Matching a desired defect formation energy within a set of argon interstitials

Which of 16 argon interstitials has a defect formation energy of 2.47 eV, within 0.20 eV? To find out, we calculate the defect formation energy of one candidate after another with r2SCAN in VASP.

Earlier calculations provide the maximum shift of a host atom for every candidate, as summarised below.

| candidate | crystal structure | defect | max. shift of a host atom (Å) |
|---|---|---|---|
| KMgBi | P4/nmm | Ar interstitial, cell of 25 atoms | 0.213 |
| InAs | wurtzite | Ar interstitial, cell of 37 atoms | 0.166 |
| YSc2InN4 | Pmmm | Ar interstitial, cell of 33 atoms | 0.590 |
| SiGe | wurtzite | Ar interstitial, cell of 37 atoms | 0.153 |
| LaNbO4 | I4_1/a | Ar interstitial, cell of 25 atoms | 0.564 |
| WO3 | ReO3 type | Ar interstitial, cell of 33 atoms | 0.051 |
| SrGa2Se4 | Cccm | Ar interstitial, cell of 29 atoms | 0.088 |
| Cd3TeSeS | P3m1 | Ar interstitial, cell of 25 atoms | 0.192 |
| Mg2Sc | P6_3/mmc | Ar interstitial, cell of 25 atoms | 0.365 |
| GaSb | zinc blende | Ar interstitial, cell of 33 atoms | 0.164 |
| AlIn2P3 | P3m1 | Ar interstitial, cell of 25 atoms | 1.516 |
| Ge | Ia-3 | Ar interstitial, cell of 33 atoms | 1.537 |
| AlInP2 | P-4m2 | Ar interstitial, cell of 33 atoms | 0.183 |
| La3AgSiS7 | P6_3 | Ar interstitial, cell of 25 atoms | 0.899 |
| AlIn3N4 | Pm | Ar interstitial, cell of 33 atoms | 1.563 |
| AlIn4As4P | Cm | Ar interstitial, cell of 31 atoms | 0.232 |

Earlier results for argon interstitials show that those with a larger maximum shift of a host atom mostly have a higher defect formation energy. This guides the choice of the next candidate.

Starting with the Ar interstitial in AlInP2, we obtain a defect formation energy of 5.02 eV. The result lies above the target. We therefore move to a smaller maximum shift of a host atom and calculate the Ar interstitial in WO3 (0.051 Å), which yields 1.89 eV. From a linear estimate through the last two results, the target lies near a maximum shift of a host atom of 0.075 Å. The closest remaining candidate is the Ar interstitial in SrGa2Se4, at 0.088 Å, which gives 0.64 eV. Against expectation, the result for the Ar interstitial in SrGa2Se4 is further off. The maximum shift of a host atom is only a rough guide, and the search proceeds. Since the value is too low, the next candidate is the Ar interstitial in InAs, with a larger maximum shift of a host atom of 0.166 Å. Its result is 2.43 eV. It matches the target of 2.47 eV within the tolerance, and the search stops after four runs.